Finding the strain along [001] under uniaxial stress at which WO3 (ReO3 type) has a given transverse strain

Find the strain along [001] under uniaxial stress for which the transverse strain of WO3 (ReO3 type) equals -0.063 %, within 0.010 %. The calculations use PBE and run in GPAW. The allowed settings are -2, -1, +1 and +2 %. We cannot run a calculation at any other setting.

First, a run at -2 %. This gives 0.139 %. We have a value that is too high. It is known that a crystal that is stretched in one direction usually shrinks across it. This points to -1 % as the next setting. That run gives 0.069 %. Fit a straight line to the last two points. The target falls at about +0.9 %. So the next run is at +1 %. It gives -0.065 %. That is within the tolerance, and no further run is needed.